For FeSb (Cmcm), we look for the biaxial strain in the (001) plane that brings the volume per atom to 16.81 Å³, allowing a tolerance of 0.02 Å³. Each run is a calculation with PBEsol in VASP 6.6.1. The calculations are limited to a fixed set of settings, namely -2.4, -1.6, -0.8 and 0 %, and no values in between are available.

A first run at -0.8 % yields 16.64 Å³.
The value so far is too low. Since stretching a crystal usually gives it more volume, the next setting should lie on the side this indicates, and so we take 0 %, which gives 16.81 Å³.
The result is close enough to the target of 16.81 Å³, and no further runs are needed.